At which strain along [0001] under uniaxial stress does the band gap of AlBSbP (P3m1) reach 0.795 eV, within 0.006 eV? r2SCAN calculations in VASP answer this. Calculations are available only at the following settings: 0, +0.8, +1.6 and +2.4 %.

At +2.4 %, the first run yields 0.754 eV.

Because the first setting lay at the limit of the range and the value came out too low, only one side is left to search. The run at +0.8 % gives 0.833 eV.

The last two runs, joined by a straight line, meet the target at about +1.57 %. The run at +1.6 %, the nearest available, gives 0.794 eV.

With 0.794 eV at +1.6 %, the target of 0.795 eV is met after three runs.

The complete sequence of runs is summarised below.

```
strain (%)  band gap (eV)
2.4                 0.754
0.8                 0.833
1.6                 0.794
```